The mean nearest-neighbour distance of crystals that contain tellurium: a screening study

Calculations with PET-MAD-S 1.6 in UPET are made one candidate at a time to find which of 11 crystals that contain tellurium has a mean nearest-neighbour distance of 1.942 Å, within 0.020 Å.

Known values of mean atomic mass for all candidates are given below.

```
candidate           mean atomic mass (u)
Zn10TeSe8S (Cm)                     72.3
TeO3 (R-3c)                         43.9
RuTe2 (Pnnm)                       118.8
Zn6Te3Se2S (P31m)                   80.4
ZnHg2TeS2 (Imm2)                   109.7
Cs2TeI6 (Fm-3m)                    128.3
Cd2SnTeSe2 (Imm2)                  104.8
LiInTe2 (I-42d)                     94.2
MgCdTeS (R3m)                       74.1
ZnHg3Te3Se (R3m)                   141.1
Cd2Hg4Te3S3 (P3m1)                 125.5
```

As a guide, earlier data on crystals that contain tellurium show that the mean nearest-neighbour distance is mostly larger for those whose mean atomic mass is higher.

1. The calculation for LiInTe2, chosen first, gives a mean nearest-neighbour distance of 2.769 Å.
2. Since the value exceeds the target, a crystal with a lower mean atomic mass is chosen next. This is TeO3, at 43.9 u, which gives 1.932 Å.

This lies inside the tolerance, which identifies this crystal as the one sought.